The goal is a crystal with an elastic constant C13 of 71.52 GPa, within 2.00 GPa, from a pool of 8 crystals that contain scandium. Calculations with SevenNet-l3i5, run in SevenNet, check the candidates one by one. Each candidate's volume per atom has been calculated before. The values are as follows.

| candidate | volume per atom (Å³) |
|---|---|
| Y2Sc3InN6 (P3m1) | 12.870 |
| ScAlSe3 (P6_3/mmc) | 24.307 |
| Sc6GaTe2 (P-62m) | 22.813 |
| ScVZn2 (P4/mmm) | 16.139 |
| YScTi2O6 (P3m1) | 11.232 |
| Sc2GaInSe6 (P-3m1) | 26.838 |
| La3ScO6 (R3) | 15.988 |
| Y2Sc3AlN6 (P3m1) | 12.101 |

Earlier results for crystals that contain scandium show that those with a larger volume per atom mostly have a lower elastic constant C13. This guides the choice of the next candidate. We begin with Y2Sc3InN6. Its elastic constant C13 comes out as 98.72 GPa. The result lies above the target. We move to a crystal with a larger volume per atom, La3ScO6 (15.988 Å³), and get 71.23 GPa. This is the crystal the search was looking for, found after two runs.